Target: a lattice parameter b of 12.1790 Å for Ga2InAs3 (Imm2), within 0.0060 Å. The setting to vary is the pressure. All runs use PBEsol in the unnamed plane-wave code. Settings are fixed in advance. They are 0, 0.5, 1, 1.5 and 2 GPa, and runs are possible at these only.

At 0.5 GPa, the first calculation gives 12.2633 Å.

So far the result is too high. Since pressure usually shortens the lattice parameters, the search moves to 1 GPa. That run gives 12.2327 Å.

A linear estimate from the last two runs points to about 1.88 GPa. The closest setting that can be used is 2 GPa. The result there is 12.1753 Å.

This lies within the tolerance. The search took three runs.